Search over uniaxial strain along z for a given minimum direct gap in ZnGeP2 (chalcopyrite)

For ZnGeP2 (chalcopyrite), the uniaxial strain along z that gives a minimum direct gap of 1.17 eV, within 0.02 eV, is sought here with PBEsol in the unnamed plane-wave code. The accessible settings are limited to -3, -2.25, -1.5, -0.75 and 0 %, and no intermediate values can be run.

A first run at 0 % yields 1.24 eV. With the first run at the end of the available range and its result too high, all remaining candidates lie on one side. -1.5 % is tried next and gives 1.09 eV. A straight line through the last two runs reaches the target at about -0.70 %. The nearest available setting is -0.75 %, which gives 1.17 eV. Here the result falls within the tolerance, which concludes the search.